Finding the pressure that gives ZnO (zinc blende) a chosen minimum direct gap

We want the pressure that brings the minimum direct gap of ZnO (zinc blende) to 0.487 eV, to within 0.006 eV. Calculations with PBEsol in PySCF 2.15.1 are used to find it. Calculations are available only at the following settings: 0, 5, 10 and 15 GPa.

We start at 5 GPa and obtain 0.530 eV. Since the result is too high and a single point says nothing about the direction, we add a run at 10 GPa, which gives 0.568 eV.

From a straight line through the last two points, the target should lie near -0.7 GPa. The nearest setting we can use is 0 GPa, and it gives 0.487 eV. With that, the target is reached within the tolerance and the workflow stops.